The share of Bi replaced by Sb at which Bi4PClO4 (C2/m) attains a prescribed density

At which share of Bi replaced by Sb does Bi4PClO4 (C2/m) reach a density of 8.250 g/cm³, within 0.100 g/cm³? This is answered with PBE calculations in VASP 6.6.1. Only the settings 0, 25, 50, 75 and 100 % are available for calculation.

The first run, at 75 %, gives 6.362 g/cm³. The value is too low. The direction is not yet known, so a further run is made at 50 %. It yields 6.975 g/cm³.

The last step went the right way but not far enough. The next run, further on at 25 %, gives 7.615 g/cm³. A linear estimate from the last two runs places the target near 0 %. The run at 0 %, the nearest available setting, gives 8.227 g/cm³. The deviation from 8.250 g/cm³ is within the tolerance. In total, the search took four runs.